## Choosing the biaxial strain in the (100) plane at which TiSi (Pnma) attains a required mean nearest-neighbour distance

For TiSi (Pnma), which biaxial strain in the (100) plane gives a mean nearest-neighbour distance of 2.490 Å, within 0.002 Å? We answer this with calculations in the unnamed code, using r2SCAN. Only the settings -0.8, 0, +0.8 and +1.6 % are available for calculation.

At 0 %, the starting point, the result is 2.476 Å. As things stand the result is too low. We know that stretching a crystal usually moves its atoms apart, and this points towards +0.8 %. That setting gives 2.491 Å. The value lies inside the tolerance, so the search finishes with two runs. To reach 2.490 Å exactly, interpolation between the runs suggests a setting of about +0.747 %.